Matching a target density in SrCaHf2O6 (P4/mmm) by varying the pressure

The density of SrCaHf2O6 (P4/mmm) is to be brought to 7.08 g/cm³, within 0.02 g/cm³. The required pressure is found by runs with MACE-MPA-0, done in MACE. Runs are possible only at 0, 2.5, 5 and 10 GPa.

At 0 GPa, a first value of 6.89 g/cm³ is obtained.

5 GPa is chosen next. The reason is that the current value is too low and pressure raises the density. The run at 5 GPa gives 7.08 g/cm³.

The target of 7.08 g/cm³ is therefore reached within the tolerance. The search stops here.